Search over biaxial strain in the (001) plane for C (diamond). Goal: volume per atom = 5.78 Å³ within 0.02 Å³. Runs: PET-OMat-S, UPET. Runs are available only at -1.6, -0.8, 0, +0.8 and +1.6 %.

At -1.6 %: 5.55 Å³. -0.8 % was chosen next because stretching a crystal usually gives it more volume and the value so far is too low. It gives 5.63 Å³.

A line through the last two results gives about +0.70 %. Nearest setting is +0.8 %, result 5.78 Å³. This is within the tolerance around the target of 5.78 Å³, so the search ends here after three runs.